At which strain along [1-100] under uniaxial stress does the uniaxial stress of WMoSe2S2 (P-6m2) reach 1.2 GPa, within 0.2 GPa? I answer this with LDA calculations in SIESTA. I can run calculations only at the following settings: -1, -0.5, +0.5 and +1 %.

My first run is at -1 %. It gives -2.3 GPa.

So far the result is too low. Because more stretching needs more tensile stress, the next run used +0.5 %. It gives 1.1 GPa.

It matches the target of 1.2 GPa within the tolerance. Search complete.